### Minimum direct gap of LiTaO3 (R3c) tuned by biaxial strain in the (0001) plane

Task: find the biaxial strain in the (0001) plane at which the minimum direct gap of LiTaO3 (R3c) reached 3.883 eV, within 0.006 eV. Calculations were run with PBE in VASP 6.6.1. Geometry: relaxed with PBEsol prior to the calculations recorded here. The runs were limited to -1.2, 0, +1.2 and +2.4 %. No other settings were possible.

A first calculation at +2.4 % gave 3.765 eV. The result of the first run, made at an end of the range of settings, was too low. That left only the settings on one side. 0 % was tried next and gave 3.855 eV. The last two results, joined by a straight line, put the target near -0.7 %. The next run was at -1.2 %, the closest available, and gave 3.886 eV. That met the target within the tolerance. The search was closed after three runs.